We look for the biaxial strain in the (0001) plane that brings the band gap of ZrSiC2 (R3m) to 0.99 eV (tolerance 0.01 eV), calculating with PBEsol+SOC in GPAW 26.7.0. The structures come from an earlier relaxation with PBE. Keep in mind that runs are restricted to 0, +1.5, +3 and +4.5 %.

The search begins at 0 %, with a result of 0.92 eV.
Too low on the first run, at the edge of the range. Only one direction is left to search. With +1.5 %, the result is 0.99 eV.
Good enough. The search is finished.